The question is which biaxial strain in the (0001) plane gives W3MoSe6S2 (P3m1) an in-plane stress of -1.6 GPa, within 0.3 GPa. Runs at several settings with CHGNet 0.3.0+D3(BJ) in the chgnet package answer it. For reference, the available settings are -1.6, -0.8, +0.8 and +1.6 %, and no others.

The first run, at -1.6 %, gives -3.1 GPa. So far the result is too low, and more stretching needs more tensile stress. The search therefore continues with +0.8 %, and the value becomes 2.2 GPa. From the last two runs, a linear estimate gives roughly -0.92 %. The next run is at -0.8 %, the nearest available setting, with a result of -1.6 GPa. With this, the target of -1.6 GPa is reached within the tolerance, and no further runs are needed.

The following table gathers these runs in the sequence in which they were performed.

<table>
<tr><th>strain (%)</th><th>in-plane stress (GPa)</th></tr>
<tr><td>-1.6</td><td>-3.1</td></tr>
<tr><td>0.8</td><td>2.2</td></tr>
<tr><td>-0.8</td><td>-1.6</td></tr>
</table>